Using r2SCAN in the unnamed code, we calculate the ionisation energy of 13 films with (11-20) faces one by one until one reaches 5.716 eV within 0.090 eV.

The following table collects the band gap of the candidates, taken from earlier calculations.

```
candidate           crystal structure                     film  band gap (eV)
In3P2N(11-20)                    P3m1                    7.9 Å          0.947
Hg2Pb3Te5(11-20)                    –  11 Å, Hg at the surface          0.634
Mg4Se3S(11-20)                  P-6m2                    4.5 Å          3.229
ZnGeO3(11-20)                     R-3                    5.0 Å          2.655
MgTe(11-20)                 NiAs type                    6.3 Å          1.452
GaInAs2(11-20)                   P3m1                   10.4 Å          1.282
ZnAl4As4Se(11-20)                 R3m                    6.0 Å          0.719
ZnInAsSe(11-20)                   R3m                   12.5 Å          1.406
K4ZnP2(11-20)                    R-3m                    8.4 Å          0.618
Cd2Hg2Te3Se(11-20)                R3m                    9.3 Å          1.247
Sr2Au2AsP(11-20)                P-6m2                   11.0 Å          0.202
Al3InBAs5(11-20)                  R3m                    5.9 Å          0.293
AlGaIn2P4(11-20)                 P3m1                   10.1 Å          1.851
```

Earlier work on films with (11-20) faces shows the ionisation energy mostly rising together with the band gap, so candidates with a larger band gap are expected to have a higher ionisation energy.

The search starts with ZnGeO3(11-20) and yields 7.316 eV.

Since the value lies above the target, we choose a smaller band gap and calculate GaInAs2(11-20) (1.282 eV), which gives 5.253 eV.

A linear estimate from the last two results suggests a band gap of about 1.590 eV. Among those left, MgTe(11-20) is closest with 1.452 eV. Its result is 5.659 eV.

That matches the target of 5.716 eV, and the search stops after three runs.